Target: a volume per atom of 11.30 Å³ ± 0.01 Å³ for NbCuO3 (R-3c), by adjusting the biaxial strain in the (0001) plane. Calculations: SevenNet-l3i5+D3(BJ), SevenNet 0.13.0. Only the settings -2, -1, 0, +1 and +2 % are available for runs.

The search begins at +2 %, with a result of 11.36 Å³.

The value so far is too high. Since stretching a crystal usually gives it more volume, the next setting is 0 %, which gives 11.24 Å³.

A straight line through the two latest runs hits the target near +1.0 %, so the next run is at +1 %. It gives 11.30 Å³.

That is close enough to the target of 11.30 Å³, and no further runs are needed.